The task is to find which of 12 crystals that contain tellurium has a shear modulus of 18.28 GPa, within 0.70 GPa. The shear modulus is calculated for one candidate at a time, with Stillinger-Weber in LAMMPS.

For each candidate, the volume per atom is known from previous calculations. The table collects these values.

```
candidate      structure  volume per atom (Å³)
Zn2Cd2HgTe5           Cm                31.556
Zn5HgTeS5           P3m1                21.950
ZnCd3Te3S           Amm2                29.903
Cd2Hg2Te3Se         P3m1                32.387
Zn4Cd2TeSe2S3         Cm                23.775
Zn3TeS2            I-4m2                22.811
Cd5Te2SeS2           R3m                28.822
CdHg5Te6            P31m                33.745
Cd3HgTe3S           Pmm2                31.383
Cd8Te4Se3S          P3m1                30.328
Zn6Te3Se2S          P3m1                25.157
Zn3Te2Se            C222                26.461
```

Among crystals that contain tellurium, a larger volume per atom mostly goes with a lower shear modulus. Earlier results show this. The choice of candidate follows from it.

A first calculation for ZnCd3Te3S gives 22.20 GPa.

That is too high. The next candidate has a larger volume per atom. It is Cd2Hg2Te3Se, with a volume per atom of 32.387 Å³. It gives 18.05 GPa.

That is the crystal looked for. No further candidates are needed.